Using VASP with PBEsol, we search for the biaxial strain in the (0001) plane giving Sc4Te2Se (R-3m) a mean nearest-neighbour distance of 2.8003 Å, within 0.0007 Å. We can run at -3, -2, -1 and 0 % only.

The first run, at 0 %, gives 2.8099 Å.

Next comes -1 %, chosen because stretching a crystal usually moves its atoms apart and the value so far is too high. This run gives 2.8050 Å.

Next, a linear estimate: about -2.0 %. The nearest available setting is -2 %, and it gives 2.8001 Å.

That is close enough to the target of 2.8003 Å, and the search stops here.